I went looking among 10 point defects in crystals that contain magnesium for one with a defect formation energy of 9.88 eV (tolerance 0.30 eV), running VASP 6.6.1 with PBEsol on one candidate after another.

From earlier calculations, the outward shift of the neighbours of each candidate is already known:

```
candidate  crystal structure                                             defect  mean outward shift of neighbours (Å)
MgGeO3                   R32                       Ge vacancy, cell of 39 atoms                                 0.199
MgMoH2O5                 P-1                       Mg vacancy, cell of 35 atoms                                 0.001
Mg2SiGeO6                 R3          O vacancy (site 1 of 2), cell of 39 atoms                                −0.014
MgZnSi2O6                 R3                Zn-on-Mg antisite, cell of 40 atoms                                 0.016
MgCdSn2O6                 R3  Cd-on-Sn antisite (site 2 of 2), cell of 40 atoms                                 0.111
Mg2FeH6                Fm-3m                       Mg vacancy, cell of 35 atoms                                −0.021
SrMg2N2                 P4mm                       Sr vacancy, cell of 29 atoms                                −0.135
MgZn2CdO4               P3m1                       Mg vacancy, cell of 31 atoms                                 0.202
Mg2Cd3Ag3              P-6m2                       Cd vacancy, cell of 23 atoms                                −0.054
MgZn2SeS2               P3m1         S vacancy (next to 4 Zn), cell of 23 atoms                                −0.100
```

Earlier results for point defects in crystals that contain magnesium show that those with a larger outward shift of the neighbours mostly have a higher defect formation energy, so I used that to guide my choice.

The first crystal I calculated was the O vacancy in Mg2SiGeO6, which gave 5.16 eV. Too low. Next I took the Ge vacancy in MgGeO3, whose outward shift of the neighbours is larger (0.199 Å), and got 10.80 eV. Too high. Next I took the Cd-on-Sn antisite in MgCdSn2O6, whose outward shift of the neighbours is smaller (0.111 Å), and got 5.25 eV. In short, the search is over and nothing matched. The rule behind the search, together with what I have seen so far, puts the wanted outward shift of the neighbours between 0.111 Å and 0.199 Å. Not one of the candidates left to try lies between those values. Across three runs, the closest I came was the Ge vacancy in MgGeO3, at 10.80 eV.